For VPt2 (Immm) we ask which biaxial strain in the (100) plane gives a Fermi velocity of 4.89 ×10⁵ m/s within 0.02 ×10⁵ m/s. The answer comes from a series of LAK calculations carried out in VASP 6.6.1. Before these calculations, the structures had been relaxed with r2SCAN, which is not the method used for the values here. We can only run the calculation at the following settings: -1.2, 0, +1.2 and +2.4 %.

The first run, at 0 %, gives 5.05 ×10⁵ m/s. That is too high, and from a single run we cannot tell which way to go. A second run at -1.2 % gives 4.88 ×10⁵ m/s. Since this lies within the tolerance, we stop here. By interpolation, the setting for exactly 4.89 ×10⁵ m/s is about -1.13 %.